Calculations with r2SCAN+rVV10 in VASP were used to find the biaxial strain in the (010) plane that brings the minimum direct gap of AlGaInN3 (Cm) to 1.34 eV within 0.03 eV. The structures used in these calculations had previously been relaxed with PBE. Calculations are available only at -2.4, -1.2, 0, +1.2 and +2.4 %.

A first run was made at 0 %. It gives 1.53 eV. As the value is above the target and its dependence on the setting is not yet known, a further run was made at +1.2 %, yielding 1.35 eV. This is within the tolerance, and the search ends after two runs.